I looked for the thickness of a film with (11-20) faces at which TaGaC2 (R3m) has a mean nearest-neighbour distance of 1.9940 Å, within 0.0020 Å. The runs used PBE in GPAW 26.7.0. Keep in mind that the settings are limited to 3.4, 5.2, 6.9 and 8.6 Å.

I started at 8.6 Å. That gave 2.0051 Å. My first run was at an end of the range. The value came out too high. That leaves settings on one side only, so I moved to 6.9 Å. It gives 1.9971 Å. Still short of the target, though the direction was right. I tried 5.2 Å next. The result was 1.9931 Å. This lies within the tolerance of the target. The search took three runs.